A search over isotropic strain for a chosen volume per atom of TiB2 (P6/mmm)

This search concerned the isotropic strain needed for TiB2 (P6/mmm) to reach a volume per atom of 9.09 Å³, within 0.05 Å³. The volume per atom was calculated with PBE, using the unnamed plane-wave code. Runs were possible at -2.5, -2, -1, 0, +0.5, +1, +1.5, +2, +2.5 and +3 % and at no intermediate or further settings.

A first run was made at 0 % and gave 8.56 Å³. The value so far was too low. Since a stretched lattice has more volume per atom, the next run used +0.5 %, which gave 8.69 Å³. A straight line through the last two runs reached the target at about +2.04 %. The nearest available setting was +2 %, which gave 9.08 Å³. Since this fell within the tolerance, the search stopped after three runs.